We want to find the strain along [11-20] under uniaxial stress at which the volume per atom of Sn4P3 (R-3m) reaches 23.793 Å³, within 0.010 Å³. We answer this with calculations using MACE-MPA-0 in MACE 0.3.16. Only the following settings are possible for the runs: -0.75, 0, +0.75 and +1.5 %.

The first result, at 0 %, is 23.653 Å³. The value so far is too low. We know that stretching a crystal usually gives it more volume. So the next run used +1.5 %. It gave 23.799 Å³. This is within the tolerance, and the search is finished. To reach exactly 23.793 Å³, interpolation between the runs suggests a setting of about +1.438 %.